Finding the biaxial strain in the (0001) plane that sets the density of SiC (wurtzite)

For SiC (wurtzite), the biaxial strain in the (0001) plane is changed until the density is 3.084 g/cm³, within 0.009 g/cm³. All runs are done with non-SCC DFTB in DFTB+ 25.1. Only the values -1.5, -0.75, 0, +0.75 and +1.5 % can be sampled in the calculations.

The starting point is +1.5 %. It gives 3.066 g/cm³.

The last value was too low. It is known that stretching a crystal usually lowers its density. This points to +0.75 % as the next setting. The run gave 3.110 g/cm³.

The results for +0.75 % and +1.5 % lie on either side of the target of 3.084 g/cm³. These settings are neighbours. Neither is within the tolerance, so no setting fits. The nearest result is 3.066 g/cm³, from +1.5 %. Between the two, a straight line reaches the target at about +1.19 %.